At what biaxial strain in the (10-10) plane would the volume per atom of ZnSiN2 (R3m) reach 10.084 Å³, within 0.040 Å³? Calculations with PBEsol in GPAW were used to find out. Only a fixed set of settings was available for the simulations: -3, -1.5, 0, +1.5 and +3 %.

A first calculation at 0 % yielded 10.467 Å³.

With the current value too high, the search drew on a basic fact: stretching a crystal usually gives it more volume. Following it, the next run was made at -1.5 % and gave 10.270 Å³.

Fitting a straight line to the last two runs gave an estimate of about -2.9 %. The closest available setting was -3 %, and it yielded 10.079 Å³.

That was close enough to 10.084 Å³, and the search ended after three runs.